We looked for the biaxial strain in the (0001) plane at which the density of Li4CuAuSb2 (R3m) comes to 6.311 g/cm³, give or take 0.020 g/cm³. All runs were done with PET-OMat-S in UPET. The available runs cover 0, +1, +2 and +3 %, and nothing in between or beyond.

A first calculation at +1 % comes out at 6.401 g/cm³. So far the result is too high. We know that stretching a crystal usually lowers its density, so the search moves to +3 %. That run gives 6.193 g/cm³. Drawing a straight line through the last two results puts the target near +1.9 %. The nearest setting we can use is +2 %, with a result of 6.297 g/cm³. That counts as a match for the target, and the search ends here after three runs.